Search among 13 crystals of space group C2/m for an effective hole mass of 1.570 mₑ (tolerance 0.080 mₑ). Each candidate run separately, r2SCAN in VASP.

Known values of minimum direct gap from previous calculations, per candidate:

```
candidate	minimum direct gap (eV)
Nb8Ag2O21	2.035
LaSc4InN6	1.794
Hf2N2O	2.694
Al4GeO8	4.825
ZrPt2SnS8	1.103
YAlIn2N4	1.862
Y3ScGa2N6	1.725
V2ZnO6	2.532
Mg2TiGeO6	2.838
LaAlAg2O4	2.045
KTlO	2.073
Zn2As2O7	3.122
LiGaSiO4	4.370
```

Guide for the search: in earlier results for crystals of space group C2/m, effective hole mass mostly rises with minimum direct gap, a larger minimum direct gap going with a larger effective hole mass. First candidate: YAlIn2N4. Effective hole mass: 0.476 mₑ. This is too low, so the next candidate has a larger minimum direct gap: Zn2As2O7, with 3.122 eV. It gives 1.584 mₑ. Accepted as the crystal looked for. Total: two runs.